The question was which of these 10 crystals of space group R3m reaches an elastic constant C13 of 18 GPa, give or take 2 GPa. I worked through them one by one with PBE in the unnamed plane-wave code.

Here is the volume per atom for each candidate, taken from earlier calculations:

```
candidate   volume per atom (Å³)
Al4P3N                    18.155
Ga4P3N                    18.561
Hf4SeS7                   23.796
YSc3InN5                  12.434
AlIn3As2P2                26.422
In4P3N                    23.762
Zr4SeS7                   24.355
AlGaIn5N7                 14.651
TiZnCO                    12.856
B4P3N                     10.379
```

Earlier results for crystals of space group R3m show that those with a larger volume per atom mostly have a lower elastic constant C13, so I used that to guide my choice.

I began with Ga4P3N and found an elastic constant C13 of 42 GPa. That was too high. I tried Zr4SeS7 next, with a volume per atom of 24.355 Å³, which is larger, and found 18 GPa. So this is the crystal I was looking for, and I stopped after two runs.